**Biaxial strain in the (100) plane and the density of W3Mo (P2/m)**

For W3Mo (P2/m), the biaxial strain in the (100) plane is varied until the density lies within 0.02 g/cm³ of 17.23 g/cm³. The density at each setting is calculated with PBE in GPAW. Runs are available only at -2.4, -1.6, -0.8 and 0 %.

A first calculation at 0 % yields 16.77 g/cm³. The result so far is too low. Since stretching a crystal usually lowers its density, the next run uses -0.8 %, which gives 16.92 g/cm³. A linear estimate from the last two runs puts the target near -2.45 %. The closest setting available is -2.4 %, and it yields 17.23 g/cm³. With 17.23 g/cm³ at -2.4 %, the target of 17.23 g/cm³ is reached after three runs.